### A worked search: matching a target elastic constant C33 among crystals that contain strontium

Which of 17 crystals that contain strontium has an elastic constant C33 of 218.90 GPa, within 10.00 GPa? We calculate the elastic constant C33 with MACE-MPA-0 in MACE 0.3.16, one candidate at a time. Before we start, it helps to look at the formation energy of each candidate, which is known from earlier calculations.

| candidate | formation energy (eV/atom) |
|---|---|
| SrIn2SbP (P6_3mc) | −0.50 |
| SrCaTa2O6 (P4/mmm) | −2.97 |
| Sr2RuSnO6 (P4/mmm) | −2.09 |
| Na5Sr2As3 (I4/mmm) | −0.60 |
| SrGa2 (P6/mmm) | −0.51 |
| SrCaRh3O8 (R3m) | −1.62 |
| K5Sr2P3 (Fmmm) | −0.49 |
| Sr2TiRuS6 (I4/m) | −1.17 |
| SrPI (I4mm) | −0.79 |
| BaSrIrO4 (I4mm) | −2.03 |
| BaSrHfPbO6 (P4_2/mmc) | −2.66 |
| Sr3SnSe (P3m1) | −0.87 |
| SrMnSi2 (I4/mmm) | −0.21 |
| SrCaHf2O6 (P4/mmm) | −3.46 |
| SrTiRu2Si2 (P4mm) | −0.49 |
| SrZnS2 (R-3m) | −1.21 |
| SrNbAl2O6 (P-3m1) | −2.76 |

A useful pattern from earlier results: among crystals that contain strontium, a higher formation energy mostly comes with a lower elastic constant C33. We will use this as a guide.

The first candidate is SrNbAl2O6, and its elastic constant C33 comes out as 306.57 GPa.

We are above the target, so we go to Sr2RuSnO6, whose formation energy of −2.09 eV/atom is higher. This gives 260.20 GPa.

A linear estimate from the last two results suggests a formation energy of about −1.49 eV/atom. Among the crystals still left, SrCaRh3O8 is nearest, at −1.62 eV/atom. Its result is 132.38 GPa.

If the formation energy and the result were linked by a straight line, the target would sit at about −1.94 eV/atom. We choose BaSrIrO4, whose formation energy of −2.03 eV/atom is closest, and get 212.18 GPa.

This lies within the tolerance, so the search ends with this crystal.